The question considered here is which biaxial strain in the (001) plane brings the volume per atom of TiPtSi (half-Heusler) to 17.002 Å³, to within 0.020 Å³. It is answered by calculations in Quantum ESPRESSO 7.5 with PBE. Runs were possible at -2.4, -1.6, -0.8 and 0 % only, and the discussion below is confined to these settings.

A first run is made at 0 %, yielding 17.109 Å³. At −1.6 %, the calculation gives 16.893 Å³. This setting was selected because the preceding value was too high and because stretching a crystal usually gives it more volume. A straight line through the last two results reaches the target at about −0.79 %. The nearest available setting is −0.8 %, which gives 17.000 Å³. With this result, the target of 17.002 Å³ is met within the tolerance, and the search concludes after three runs.